# Tuning the volume per atom of NbVO4 (Cmmm) by biaxial strain in the (001) plane

Calculations with PBEsol, carried out in VASP 6.6.1, are used to find the biaxial strain in the (001) plane at which NbVO4 (Cmmm) has a volume per atom of 10.85 Å³, to within 0.02 Å³. At settings other than -1.6, -0.8, 0, +0.8 and +1.6 %, no runs could be done.

The search begins at 0 %, where the result is 10.77 Å³.

The current result is too low, and stretching a crystal usually gives it more volume. This fixes the side on which the next setting is chosen. At +0.8 % the calculation gives 10.86 Å³. Since this value satisfies the tolerance, the search terminates after two runs.